At which thickness of a film with (010) faces does NbAlO4 (Pnc2) have a surface energy of 1.221 J/m²? A deviation of up to 0.030 J/m² is accepted. The search uses PBEsol calculations run in VASP. Only the settings 4.6, 6.9, 9.2 and 11.5 Å are available for runs.

A first run at 6.9 Å gives 1.828 J/m².

The result lies above the target. The direction of change is not yet known. A second run follows at 4.6 Å. It gives 1.223 J/m².

The target of 1.221 J/m² is met within the tolerance. The search stops here.